Biaxial strain in the (001) plane as a control parameter for the density of NbWO4 (Cmmm)

For NbWO4 (Cmmm), we look for the biaxial strain in the (001) plane that gives a density of 7.8 g/cm³, accepting a deviation of 0.1 g/cm³. The runs are done with VASP at the rev-vdW-DF2 level. No settings other than 0, +1.5, +3 and +4.5 % can be used for a run.

We start at 0 % and obtain 8.1 g/cm³. Known from physics: stretching a crystal usually lowers its density. With the current value too high, the search moves to +1.5 % and obtains 8.0 g/cm³. From a linear estimate through the two most recent runs, the target should lie at about +4.5 %. The next run is at +4.5 %, the nearest available setting, and gives 7.6 g/cm³. A straight line through the two latest points gives about +3.0 %. We run the nearest available setting, +3 %, and get 7.8 g/cm³. The result is within the tolerance, which completes the search. In total we made four runs.